**Matching a wanted mean nearest-neighbour distance for ZnTe (zinc blende) by adjusting the biaxial strain in the (001) plane**

The task is to find the biaxial strain in the (001) plane that puts the mean nearest-neighbour distance of ZnTe (zinc blende) at 2.627 Å, with a tolerance of 0.001 Å. We calculate with optB86b-vdW, using VASP 6.6.1. The available settings are -3.6, -2.4, -1.2 and 0 %. There are no runs at any other setting.

The first run is at 0 % and gives 2.654 Å.
We know that stretching a crystal usually moves its atoms apart. With the current value too high, that points to −1.2 %, and the run there gives 2.645 Å.
A linear estimate from the last two runs gives about −3.6 %. The closest available setting is −3.6 %, and it gives 2.627 Å.
That is within the tolerance, so the search stops here.